We search 12 crystals that contain bismuth for a longitudinal speed of sound of 3.323 km/s, with a tolerance of 0.060 km/s, calculating one candidate at a time with PET-OMat-S in UPET. For each candidate the volume per atom is known from earlier work, and the values are shown below.

```
candidate     structure  volume per atom (Å³)
AuBi          NiAs type                 26.27
ScBi          rock salt                 27.54
K2BiSbS4           C2/m                 27.21
GaBi        zinc blende                 33.89
Cr2BiSb           P-6m2                 21.76
Mg2CdBi2          P-3m1                 29.67
LaTiBi2O6            R3                 15.18
Ga2InBi2P         I-4m2                 30.94
Na2BiSbTe4         C2/m                 33.06
CuAuSnBi           P3m1                 22.93
Ni3Sn2BiSb           Pm                 19.12
Sc3BBi            Pm-3m                 20.65
```

To guide the choice, we rely on earlier results for crystals that contain bismuth: where the volume per atom is larger, the longitudinal speed of sound is mostly lower.

We start with Ni3Sn2BiSb. Its longitudinal speed of sound is calculated to be 3.887 km/s. Since the value is too high, we try CuAuSnBi, whose volume per atom is larger at 22.93 Å³. The result is 2.911 km/s. A linear estimate from the last two results suggests a volume per atom of about 21.32 Å³. Among those left, Cr2BiSb is nearest, with 21.76 Å³. Its result is 3.764 km/s. Over three runs, no crystal matched. Taking the results and the search rule together, the volume per atom of the crystal sought ought to lie between 21.76 Å³ and 22.93 Å³. No candidate left untried has a value in that range, so the search ends here. The best result was 2.911 km/s, for CuAuSnBi.